Finding the pressure that sets the Fermi velocity of NbRu (P4/mmm)

Goal: find the pressure that gives NbRu (P4/mmm) a Fermi velocity of 4.78 ×10⁵ m/s, to within 0.02 ×10⁵ m/s. Each run is a PBEsol calculation in GPAW. Calculations exist for 0, 5, 10, 15 and 20 GPa and for no other settings.

Starting at 0 GPa yields 4.66 ×10⁵ m/s. The first run used an end setting and gave a value that was too low. Only settings on one side remain. The next is 5 GPa, which gives 4.75 ×10⁵ m/s.

The last step went the right way but not far enough. The next run, at 10 GPa, gives 4.84 ×10⁵ m/s. Neighbouring settings 5 GPa and 10 GPa bracket the target of 4.78 ×10⁵ m/s. Neither result is close enough. The nearer one is 5 GPa, with 4.75 ×10⁵ m/s. A straight line between them meets the target at about 6.7 GPa.